Matching a set value of substitution energy in a screen of point defects in crystals that contain aluminium

Among 11 point defects in crystals that contain aluminium, one with a substitution energy of 1.9 eV, within 0.1 eV, was sought. The substitution energy was calculated for one candidate at a time with VASP at the rev-vdW-DF2 level. For each candidate, the distance to the site's neighbours was determined in earlier calculations. These values are listed in the following table.

```
candidate   crystal structure                      defect  mean distance to neighbours (Å)
Al8Se7S                    Pm  Sb-doped, cell of 32 atoms                             2.65
AlBN2                      Cm   C-doped, cell of 32 atoms                             1.54
Mg2Al2Se5               P-3m1  Zn-doped, cell of 36 atoms                             2.47
AlGe2SbTe5               P3m1   P-doped, cell of 36 atoms                             2.72
AlClO                    Pmmn   F-doped, cell of 24 atoms                             2.25
Al4TeSe2S                P3m1  Bi-doped, cell of 32 atoms                             2.69
AlAgSb2Te5               P3m1  Zn-doped, cell of 36 atoms                             2.92
ScAlSe3                  P3m1  Sn-doped, cell of 35 atoms                             2.73
CrAlCl2O2                Pmm2  Co-doped, cell of 24 atoms                             2.07
AlSe                    P-6m2   S-doped, cell of 32 atoms                             2.35
AlB3N4                     Pm  Ge-doped, cell of 32 atoms                             2.01
```

For point defects in crystals that contain aluminium, it was found earlier that the substitution energy is mostly lower where the distance to the site's neighbours is larger. This trend is used in selecting candidates. The calculations began with Ge-doped AlB3N4, whose substitution energy came out as 4.1 eV. A result above the target was obtained, so Bi-doped Al4TeSe2S was selected, having a larger distance to the site's neighbours of 2.69 Å. The calculation gave 2.9 eV. Since the last result was too high, a candidate with a larger distance to the site's neighbours was taken. For Zn-doped AlAgSb2Te5 (2.92 Å), 0.3 eV was obtained. Drawing a straight line through the previous two results pointed to a distance to the site's neighbours of about 2.78 Å. Among those left, Sn-doped ScAlSe3 (2.73 Å) was closest. Its result was 2.0 eV. The target of 1.9 eV is thus met within the tolerance, and the search is concluded after four runs.